**HfSeS (P2_1/m): minimum direct gap against strain along [001] under uniaxial stress**

We look for the strain along [001] under uniaxial stress that brings the minimum direct gap of HfSeS (P2_1/m) to 1.427 eV. A deviation of 0.004 eV is allowed. The method is HSE06, in VASP. Relaxation of the structures was done earlier, with PBE+D3(BJ). The choice of setting is limited to -1.6, -0.8, 0, +0.8 and +1.6 %.

The calculation at -1.6 % comes first. It gives 1.388 eV. The first run sat at an end of the range. Its value was too low. So only the settings on one side are left. We try 0 % next and get 1.448 eV. Draw a straight line through the last two results. It meets the target near -0.56 %. So the next run is at -0.8 %, which gives 1.426 eV. That is close enough. The search took three runs.